Finding the strain along [0001] under uniaxial stress that gives FeCoNi (P3m1) the density of states near the Fermi level we want

At which strain along [0001] under uniaxial stress does FeCoNi (P3m1) reach a density of states near the Fermi level of 1.17 states/eV per atom, within 0.01 states/eV per atom? We answer that by running PBE calculations in FLEUR MaX-R8.1. The geometries come from an earlier relaxation with PBEsol. We can only run it at -3, -1.5, 0, +1.5 and +3 %, so those are the settings to pick from.

First try: 0 %, which gives 1.23 states/eV per atom.
We're over the target. To see which way things go, we try -3 %, and that gives 1.28 states/eV per atom.
A straight line through the last two runs hits the target at about +3.6 %. The nearest setting we can use is +3 %, which gives 1.17 states/eV per atom.
This is close enough to 1.17 states/eV per atom, within the tolerance, so the search is done after three runs.